The question: at which share of Al replaced by Ga does the formation energy of Al5InAs5P (Cm) reach -0.3180 eV/atom, within 0.0070 eV/atom? Calculations with PET-OMat-S in UPET 0.3.1 answer it. Runs are available only at 0, 40, 60, 80 and 100 %.

The first run, at 60 %, gives -0.3694 eV/atom.

This value is too low. One run does not show which way to go. So a second run is made at 80 %, and it gives -0.3441 eV/atom.

Right direction, not yet far enough. The run at 100 % yields -0.3162 eV/atom.

The result is close enough to -0.3180 eV/atom. The search is complete after three runs.

To hit exactly -0.3180 eV/atom, interpolation suggests a setting of about 98.7 %.

Here is the full list of runs, in the order in which they were made.

```
share replaced (%)  formation energy (eV/atom)
60                                     -0.3694
80                                     -0.3441
100                                    -0.3162
```